This section determines the share of In replaced by Ga at which InAs (zinc blende) attains a mean nearest-neighbour distance of 2.56 Å, with a tolerance of 0.01 Å. All runs use SevenNet-0 in SevenNet 0.13.0. Only the settings 0, 25, 50, 75 and 100 % can be computed.

We begin at 100 %. The result is 2.49 Å. The opening run sat at one end of the range of settings. Its value is too low. This leaves only the settings on one side. The search continues with 75 %, which yields 2.52 Å. The last two runs define a straight line. It meets the target at roughly 42 %, so the next run is at 50 %. The value is 2.56 Å. The result falls within the tolerance around the target. The search is complete after three runs.